Using VASP with PBE+D3, we change the number of layers for BiTeCl (P6_3mc) until its energy above the bulk lies within 0.01 J/m² of 0.37 J/m². Runs can be done only at 1, 2, 3 and 4 layers.

A first calculation at 1 layer yields 0.27 J/m². The first run used an end setting of the range and its result was too low, so only settings on one side remain. The next is 2 layers, which gives 0.31 J/m². The value moved toward the target without reaching it. Going further, to 3 layers, gives 0.34 J/m². The target is still not reached after a step in the right direction, so the next run is at 4 layers: 0.37 J/m². That meets the target 0.37 J/m² within the tolerance. Search complete after four runs.